At which biaxial strain in the (0001) plane does the mean nearest-neighbour distance of AlN (wurtzite) reach 1.869 Å, within 0.002 Å? We answer this with PET-OMAD-S calculations in UPET 0.3.1. The choice is restricted to the settings -2, -1, 0, +1 and +2 %, since runs are possible at these values only.

At 0 %, the starting point, the result is 1.892 Å.
It is well established that stretching a crystal usually moves its atoms apart. With the current value too high, the sensible next choice is -2 %, and it yields 1.869 Å.
With the result inside the tolerance around the target of 1.869 Å, the search is complete.